At which share of Sn replaced by Ge does the lattice parameter c of BaSn5 (P6/mmm) come to 7.157 Å, within 0.002 Å? This is determined with MACE-MPA-0 in MACE. Computations were restricted to 0, 3.33, 6.67 and 20 %.

At 3.33 %, the first run yields 7.120 Å.

This is too low, and one run does not show which way to go, so a second run is made at 6.67 %. It gives 7.129 Å.

A straight line through the last two runs reaches the target at about 17.1 %. The nearest available setting, 20 %, gives 7.157 Å.

The target of 7.157 Å is thus met within tolerance, after three runs.